Using VASP with PBEsol, a series of runs for Al3Cu2 (P-3m1) was made to locate the biaxial strain in the (10-10) plane that gives an in-plane stress of -3.295 GPa to within 0.300 GPa. Only the settings -1.6, -0.8, +0.8 and +1.6 % were accessible in the calculations.

The first run, at +0.8 %, gives 1.534 GPa. So far the result is too high, and more stretching needs more tensile stress. The search therefore moves to -0.8 %, where the value is -1.583 GPa. Joining the last two runs by a straight line gives an estimate of about -1.68 %, and the closest setting that can be used, -1.6 %, gives -3.307 GPa. The result meets the target of -3.295 GPa within the tolerance, which ends the search.